### Determination of the share of S replaced by Te at which InS (single layer) attains a target lattice parameter b

Target: a lattice parameter b of 11.20 Å (tolerance 0.02 Å) for InS (single layer), adjusted through the share of S replaced by Te. Method: PBE, GPAW 26.7.0. Calculations are available only at 0, 25, 50, 75 and 100 %.

The first run, at 25 %, gives 11.14 Å. Too low. With only one run, the direction is unknown, so 75 % was tried next. The result is 11.32 Å. A straight line through the last two runs reaches the target at about 42 %. The nearest available setting is 50 %, which gives 11.21 Å. This is within the tolerance, and the search ends after three runs.

The following table lists all runs in chronological order.

| share replaced (%) | b (Å) |
|---|---|
| 25 | 11.14 |
| 75 | 11.32 |
| 50 | 11.21 |